The lattice parameter c of NiSi (Pnma) as a function of share of Si replaced by Ge

The question for NiSi (Pnma) is which share of Si replaced by Ge puts its lattice parameter c at 5.7371 Å, allowing 0.0020 Å either way. We find out with MACE-MPA-0 calculations in MACE 0.3.16. The settings available for the runs were 0, 6.25, 12.5 and 25 %, and no others.

Starting with 0 %, we get 5.7049 Å. Because the starting setting was already at the edge of the range, a result that is too low leaves the search with only one direction to move in. Trying 12.5 % next gives 5.7382 Å. The result is within the tolerance, so the search is complete after two runs in total.